## Finding the strain along [001] under uniaxial stress at which CoNiSi4 (P4/mmm) reaches a wanted transverse strain

Using SIESTA with PBE, we search for the strain along [001] under uniaxial stress at which the transverse strain of CoNiSi4 (P4/mmm) equals -0.7 %, allowing 0.1 %. Runs can be performed at -2, -1, +1 and +2 %, but not at any intermediate setting.

Starting at +1 %, we obtain -0.4 %. Because a crystal that is stretched in one direction usually shrinks across it, a value that is too high points toward +2 %. That run gives -0.7 %. This is within the tolerance, so the search ends here after two runs.